Which of 9 crystals of three elements has an effective hole mass of 1.529 mₑ, within 0.050 mₑ? To find out, I calculated the effective hole mass for one candidate at a time. I used PBE+D3 in CP2K. Before these calculations, all structures were relaxed with PBEsol.

The next table shows one value per candidate. It is the band gap, taken from earlier calculations.

| candidate | band gap (eV) |
|---|---|
| SnTeO4 (Cmmm) | 0.64 |
| Si3SnO8 (P2) | 3.59 |
| Al5In2P7 (I-4m2) | 1.49 |
| Si2N2O (Cmc2_1) | 5.78 |
| Al5As4P (R3m) | 1.47 |
| Al3As2P (Cm) | 1.44 |
| ZnCd2Te3 (Cm) | 0.91 |
| MgZn4O5 (Cm) | 1.08 |
| AlGa2N3 (Cmc2_1) | 2.69 |

We use a trend to guide the search. For crystals of three elements, earlier results link a larger band gap to a larger effective hole mass in most cases.

1. The first candidate is Al5As4P. Its effective hole mass comes out as 0.273 mₑ.
2. The value lies below the target. A crystal with a larger band gap is therefore next. This is Si2N2O, at 5.78 eV. The result is 2.245 mₑ.
3. The value lies above the target. A crystal with a smaller band gap is therefore next. This is Si3SnO8, at 3.59 eV. The result is 1.318 mₑ.

After three runs, no matching crystal was found. The search rule and the earlier results set the expected band gap between 3.59 eV and 5.78 eV. However, no untried candidate has a band gap in this interval. The nearest result belongs to Si3SnO8, with a value of 1.318 mₑ.